Which of 12 crystals of space group R3c has a formation energy of −1.142 eV/atom, within 0.070 eV/atom? The formation energy is calculated with PET-MAD-S 1.6 in UPET, one candidate at a time.

The following table gives the volume per atom for every candidate, taken from earlier calculations.

```
candidate  volume per atom (Å³)
CaHgI3                   40.410
GaInC3N6                 12.524
CaHgCl3                  28.527
Cu3AsS3                  18.000
LiVS3                    17.716
LiAgH3                    9.313
LiSbS3                   20.127
CsPbF3                   22.107
LiTaS3                   18.968
SrHgBr3                  35.812
LiAgCl3                  21.200
SrHgCl3                  31.542
```

Earlier results for crystals of space group R3c show that those with a larger volume per atom mostly have a lower formation energy, and this guides the choice among the candidates.

The search starts with CsPbF3, which gives −2.730 eV/atom. Since the value is too low, the next candidate should have a smaller volume per atom. LiAgH3, with 9.313 Å³, gives 0.108 eV/atom. The target should lie near a volume per atom of 14.948 Å³, by a straight line through the last two results. GaInC3N6 has 12.524 Å³, the nearest value left. The calculation gives −0.107 eV/atom. Since the value is too high, the next candidate should have a larger volume per atom. LiSbS3, with 20.127 Å³, gives −0.452 eV/atom. With the value above the target, LiAgCl3 is chosen for its larger volume per atom of 21.200 Å³. Its result is −1.120 eV/atom. This crystal fulfils the requirement, and no further candidates need to be examined.